The question is which biaxial strain in the (010) plane brings the strain normal to the plane of SrNb2C2 (P2/m) to 0.844 %, within 0.100 %. It is answered with r2SCAN in the unnamed code. Values are available at -2, -1, +1 and +2 %. Other settings have no entries.

Run 1 is at +1 %. The result is −0.574 %. Because a crystal that is stretched in a plane usually gets thinner across it, a value that is too low calls for a move to −1 %. The run with −1 % gives 0.573 %. The direction is right, but the step was too small. A run at −2 % gives 1.200 %. There is no setting within the tolerance. The target, 0.844 %, lies between the results for −2 % and −1 %. No other setting falls between these two. Of the two, −1 % is closer, with 0.573 %. A linear estimate for the target is about −1.4 %.